Search for a target formation energy among crystals of four elements

Which of 11 crystals of four elements has a formation energy of -0.3824 eV/atom, within 0.0900 eV/atom? Candidates are calculated one at a time with r2SCAN in VASP 6.6.1.

Known values of mean atomic mass for each candidate are given in the table.

| candidate | structure | mean atomic mass (u) |
|---|---|---|
| Mg3Cu3SeS5 | P3m1 | 42 |
| VCoNiSi3 | R3m | 42 |
| In8Sb3As2P3 | Pm | 95 |
| MgIn4CdTe8 | F-43m | 115 |
| Al4Ga2AsN5 | Cm | 33 |
| Na3Ti2CoO6 | C2/m | 27 |
| K2PbIF6 | Fm-3m | 53 |
| CuAgSb2S4 | Pmn2_1 | 68 |
| Y2ScAlO6 | P-6m2 | 35 |
| Ga6SbAsP4 | C222 | 62 |
| Y2AlIn3N6 | Cm | 53 |

The choice was guided by earlier results for crystals of four elements, in which a higher mean atomic mass mostly comes with a higher formation energy.

For the first candidate, Na3Ti2CoO6, the result is -2.5195 eV/atom.

Since the value is too low, the next candidate should have a higher mean atomic mass. CuAgSb2S4 (68 u) is chosen and gives -0.2849 eV/atom.

A straight line through the last two results puts the target at a mean atomic mass of about 66 u. Of the crystals left, Ga6SbAsP4 comes nearest, at 62 u, and gives -0.4211 eV/atom.

The search ends here, as this crystal fits the target. In total, three runs were made.